Finding a target band gap among crystals that contain chlorine

We search 12 crystals that contain chlorine for a band gap of 1.3 eV within 0.2 eV, running PBE in Quantum ESPRESSO for one candidate after another.

For each candidate, the formation energy is already known from previous calculations:

| candidate | formation energy (eV/atom) |
|---|---|
| MgTiCl3 (Cmcm) | −1.013 |
| Rb2ZrWCl6 (P-3m1) | −1.340 |
| YTl2AuCl6 (Fm-3m) | −1.305 |
| Be2InN2Cl (P-6m2) | −0.306 |
| Ti2Pb2P3Cl3 (P-6m2) | −0.613 |
| CuCl (zinc blende) | −0.400 |
| CsKICl (R3m) | −1.804 |
| MnZnCl4 (Cmmm) | −1.086 |
| Cs2Au2Br3Cl3 (Fmm2) | −1.043 |
| Li6IClO2 (P4/mmm) | −1.680 |
| Cs2PtCl6 (Fm-3m) | −1.330 |
| KPbCl3 (cubic perovskite) | −1.465 |

Among crystals that contain chlorine, a higher formation energy has mostly gone with a smaller band gap in earlier results. The search uses this to pick candidates.

First, CsKICl is calculated, giving a band gap of 3.8 eV. Since the value is too high, we choose MgTiCl3, whose formation energy is higher at −1.013 eV/atom. The result is 0.0 eV. A straight line through the two latest results suggests a formation energy of about −1.284 eV/atom. The next run is for YTl2AuCl6, at −1.305 eV/atom, and gives 2.1 eV. The last two results, on a straight line, reach the target at a formation energy of about −1.194 eV/atom. We take MnZnCl4 (−1.086 eV/atom), the nearest remaining, and get 1.4 eV. This crystal meets the target of 1.3 eV within tolerance, so the search stops.